**Biaxial strain in the (0001) plane as a control parameter for the minimum direct gap of MoS2 (P6_3/mmc)**

The target is a minimum direct gap of 1.77 eV for MoS2 (P6_3/mmc), with an accepted deviation of 0.02 eV. The required biaxial strain in the (0001) plane is found from a series of LDA calculations in VASP 6.6.1. Calculations can be performed only at -2, -1, 0, +1 and +2 %.

At −2 %, a value of 2.02 eV is obtained in the first run. With the first run made at a limit of the range and its value too high, settings on only one side are left for consideration. −1 % is selected next. The result is 1.89 eV. The last two runs are joined by a straight line, which meets the target at roughly −0.1 %. A run at 0 %, the nearest available setting, yields 1.77 eV. This result is accepted as within the tolerance, and the search is concluded.

The runs are summarized in the following table in chronological order.

```
strain (%)  minimum direct gap (eV)
−2                             2.02
−1                             1.89
0                              1.77
```